The aim is a maximum zone-centre phonon frequency without LO shift of 296.33 cm⁻¹, within 20.00 cm⁻¹, among 10 crystals of four elements. Each candidate gets its own PET-OMat-S calculation in UPET 0.3.1. From earlier runs, the mean nearest-neighbour distance of each candidate is as follows.

<table>
<tr><th>candidate</th><th>mean nearest-neighbour distance (Å)</th></tr>
<tr><td>Li2PbPN (P4/mmm)</td><td>2.266</td></tr>
<tr><td>LaCoAgSi2 (I-4m2)</td><td>2.614</td></tr>
<tr><td>Cd2Pb3SeS4 (R3m)</td><td>2.883</td></tr>
<tr><td>LuFeCoO4 (R3m)</td><td>2.016</td></tr>
<tr><td>TiMoSiC (R3m)</td><td>2.252</td></tr>
<tr><td>Al6As4PN (Pmm2)</td><td>2.261</td></tr>
<tr><td>Li3Ti2Ir3B (R3m)</td><td>2.171</td></tr>
<tr><td>K2TiWO6 (P4/mmm)</td><td>2.103</td></tr>
<tr><td>La2MnAlSe6 (Fm-3m)</td><td>2.663</td></tr>
<tr><td>ScHg2Se3F (P-6m2)</td><td>2.701</td></tr>
</table>

For crystals of four elements, past results show a larger mean nearest-neighbour distance usually together with a lower maximum zone-centre phonon frequency without LO shift. Candidates are picked accordingly. The search starts with LaCoAgSi2, whose maximum zone-centre phonon frequency without LO shift comes out at 337.42 cm⁻¹. The result lies above the target, so the search moves to a larger mean nearest-neighbour distance. La2MnAlSe6, at 2.663 Å, gives 287.13 cm⁻¹. Found it. This crystal meets the tolerance after two runs.